**Density of Ti2Mo2CN (I-4m2) as a function of biaxial strain in the (100) plane**

PBE calculations in the unnamed plane-wave code locate the biaxial strain in the (100) plane that gives Ti2Mo2CN (I-4m2) a density of 6.68 g/cm³, within 0.02 g/cm³. The available runs cover -1.2, 0, +1.2 and +2.4 % and no settings in between.

Starting at 0 %, the result is 6.80 g/cm³. The current result is too high, and stretching a crystal usually lowers its density. The search therefore tries +1.2 % next and obtains 6.69 g/cm³. That result meets the tolerance, and the search ends after two runs.